The aim is to identify, among 8 crystals that contain arsenic, one with a band gap of 1.13 eV within 0.04 eV. The candidates are calculated one after the other with AM05 in Quantum ESPRESSO 7.5. All calculations were performed on structures that had been relaxed with PBEsol beforehand.

Values of the mean atomic mass, known beforehand for every candidate, are collected in the following table.

| candidate | structure | mean atomic mass (u) |
|---|---|---|
| InBAs2 | P-4m2 | 68.9 |
| Al5Sb2As2P | Cm | 55.9 |
| InAgAsCl | R3m | 83.3 |
| Y5AlAs6 | P-6m2 | 76.8 |
| Ga2AsP | Pmn2_1 | 61.3 |
| AlInAsP | R3m | 61.9 |
| CsZn4Bi2As | P4/mmm | 110.9 |
| BAs | zinc blende | 42.9 |

For crystals that contain arsenic, a higher mean atomic mass has mostly been found to go with a smaller band gap in earlier results, and the choice of the next candidate is guided accordingly. The first candidate is CsZn4Bi2As, for which a band gap of 0.00 eV is obtained. To raise the result, a crystal with a lower mean atomic mass is required, and AlInAsP, with 61.9 u, is selected. It gives 0.76 eV. The value is too low. The next candidate is therefore BAs, whose mean atomic mass is lower, at 42.9 u, and for which 1.10 eV is obtained. With this, the crystal that was sought has been found.